The search covers 11 crystals that contain molybdenum. For each candidate, the unnamed code calculates the mean nearest-neighbour distance with rVV10. The target is 2.68 Å, with a tolerance of 0.03 Å. The table below gives the known mean atomic mass of each candidate.

```
candidate	structure	mean atomic mass (u)
ReMoTe3S	P3m1	116
MoSe3	P2_1/m	83
MoSnS4	P-6m2	57
PtMoSe4	P-6m2	101
NbMoS4	C2/m	53
Mo4Te5S3	P3m1	93
Mo2Te3Se	P3m1	109
VMo3Te2S6	Pm	66
V2MoO8	Cm	30
MoSeS	Pnma	69
ReMoO6	Amm2	47
```

In earlier results for crystals that contain molybdenum, the mean atomic mass and the mean nearest-neighbour distance mostly rise together. Candidates with a higher mean atomic mass are therefore expected to have a larger mean nearest-neighbour distance. This guides the choice.

Candidate one is ReMoO6. It yields 1.82 Å. This result is too low. The next candidate therefore has a higher mean atomic mass. It is ReMoTe3S, with a mean atomic mass of 116 u. Its result is 2.66 Å. This crystal meets the tolerance. The search among candidates is complete.